The task was to set the pressure so that Y3NbO7 (Cmmm) had a mean nearest-neighbour distance of 2.0834 Å, within 0.0030 Å. Calculations with PBE in VASP answered it. The answer had to come from runs at 0, 5, 10 and 20 GPa. Those were the only settings allowed.

The search began at 10 GPa, which gave 2.0680 Å. We had a value that was too low. The physics was clear: pressure usually brings the atoms closer together. So 5 GPa came next. Its result was 2.0840 Å.

That fell within the tolerance. No further run was needed. By interpolation, exactly 2.0834 Å corresponded to about 5.19 GPa.